# Crystals that contain iron: selection by formation energy

Calculations with PBEsol in VASP 6.6.1 are made for one candidate at a time to find which of 10 crystals that contain iron has a formation energy of −0.3433 eV/atom to within 0.0800 eV/atom. Starting point: mean nearest-neighbour distance per candidate, from earlier calculations.

<table>
<tr><th>candidate</th><th>mean nearest-neighbour distance (Å)</th></tr>
<tr><td>Fe5Co4Pt (P4/mmm)</td><td>2.4390</td></tr>
<tr><td>LaSc2FeO6 (I-42m)</td><td>2.0858</td></tr>
<tr><td>MnFeCo3Pd3 (R-3m)</td><td>2.6062</td></tr>
<tr><td>Zr3Fe4Sb2 (P-62m)</td><td>2.4789</td></tr>
<tr><td>Al6FeMo (C2/m)</td><td>2.6415</td></tr>
<tr><td>SmFeNiSn2 (I-4m2)</td><td>2.6818</td></tr>
<tr><td>Fe3Pd3Pt2 (P-4m2)</td><td>2.6672</td></tr>
<tr><td>LaFe2BiO6 (R32)</td><td>2.0313</td></tr>
<tr><td>FeNi4Pd (P-3m1)</td><td>2.4705</td></tr>
<tr><td>FePtSi2 (P2_1)</td><td>2.3999</td></tr>
</table>

Earlier results for crystals that contain iron show that those with a larger mean nearest-neighbour distance mostly have a higher formation energy. This guides the choice of candidates.

First candidate: Al6FeMo. Calculated formation energy: −0.2118 eV/atom. Above target. The next candidate, MnFeCo3Pd3, has a smaller mean nearest-neighbour distance of 2.6062 Å and returns 0.0622 eV/atom. MnFeCo3Pd3 deviates from the expected trend: its value moved away from the target. Mean nearest-neighbour distance alone does not determine the outcome. Continuing. Since the result is above target, Zr3Fe4Sb2 is chosen for its smaller mean nearest-neighbour distance of 2.4789 Å. It gives −0.3853 eV/atom. That matches the target of −0.3433 eV/atom, so this crystal is the one sought. The search is complete after three runs.